**Films that contain aluminium screened for a target electron affinity**

One candidate at a time, PBE calculations in VASP are used to find which of 12 films that contain aluminium reaches an electron affinity of 3.41 eV, to within 0.04 eV.

Earlier calculations give the band gap of all candidates. They are collected in the following table.

\begin{tabular}{lrrr}
\hline
candidate & crystal structure & film & band gap (eV) \\
\hline
BaAl2P2(11-20) & P6\_3/mmc & 7.9 Å & 0.532 \\
AlGaSbAs(11-20) & R3m & 10.6 Å & 0.551 \\
Al3B2As3P2(11-20) & R3m & 3.7 Å & 1.588 \\
AlGa5As6(010) & Cm & 6.1 Å & 0.370 \\
AlInCu2O4(11-20) & P-3m1 & 7.8 Å & 0.300 \\
AlSb(110) & zinc blende & 13.1 Å & 0.702 \\
Al2SbAs(100) & P-4m2 & 19.1 Å & 0.630 \\
AlGa4As5(100) & I-4 & 13.6 Å & 0.859 \\
AlGa2As2P(010) & Imm2 & 4.0 Å & 1.784 \\
Al2Ga4Sb4AsP(010) & – & 9 Å, P at the surface & 0.657 \\
AlH3(11-20) & R-3c & 4.5 Å & 3.034 \\
Al3AsN2(100) & Imm2 & 8.2 Å & 1.489 \\
\hline
\end{tabular}

In earlier results for films that contain aluminium, the electron affinity is mostly smaller where the band gap is larger. This was taken as a guide for the search among films that contain aluminium.

1. First run, AlInCu2O4(11-20): electron affinity 4.28 eV.
2. Above target, hence a candidate with a larger band gap: Al3B2As3P2(11-20) (band gap 1.588 eV) gives 3.94 eV.
3. To bring the value down, AlGa2As2P(010) is calculated (band gap 1.784 eV, larger): 3.54 eV.
4. Too high. Next is AlH3(11-20), whose band gap is larger (3.034 eV). Result: 3.38 eV.

This matches the target within the tolerance, and the search ends with this crystal.